Which of 10 crystals of three elements has a longitudinal speed of sound of 6.783 km/s, within 0.100 km/s? The longitudinal speed of sound is calculated with PET-MAD-S 1.6 in UPET 0.3.1 for one candidate at a time. The table below lists the volume per atom of each candidate, taken from calculations made earlier.

```
candidate	volume per atom (Å³)
InAu2Pd (P4/mmm)	17.519
Y3CuN (Pm-3m)	21.247
TaSbO5 (Pm)	13.709
Sc3CdC (Pm-3m)	18.558
Al6CuRu2 (C2/m)	13.779
Cd2Hg5S7 (R3m)	25.931
ZnHg2Te3 (Imm2)	32.953
TlGeI3 (Cmcm)	37.280
Al2NiRu (Heusler)	12.465
TiMoSe4 (Imma)	21.176
```

Earlier results for crystals of three elements show that those with a larger volume per atom mostly have a lower longitudinal speed of sound. This relation guides the choice among the candidates.

The search starts with Al6CuRu2, which gives 6.441 km/s. This is too low, so a crystal with a smaller volume per atom comes next: Al2NiRu, with a volume per atom of 12.465 Å³. It gives 6.837 km/s. The value matches 6.783 km/s within the tolerance, so this is the crystal sought.